### The biaxial strain in the (0001) plane that gives VMoN2 (P-6m2) a chosen mean nearest-neighbour distance

The target is a mean nearest-neighbour distance of 2.095 Å for VMoN2 (P-6m2), within 0.001 Å. The setting to vary is biaxial strain in the (0001) plane. Each run uses PBEsol in the unnamed code. The settings at which a calculation may be performed are restricted to -1, 0, +1 and +2 %.

The search begins at 0 %. There the value is 2.087 Å. So far the result was too low. It is known that stretching a crystal usually moves its atoms apart. That pointed to +2 % as the next setting. The run gave 2.104 Å.

A straight line through the last two runs reaches the target at about +0.9 %. The nearest available setting is +1 %. It gives 2.095 Å. The target is 2.095 Å, and this is within the tolerance. We stop here.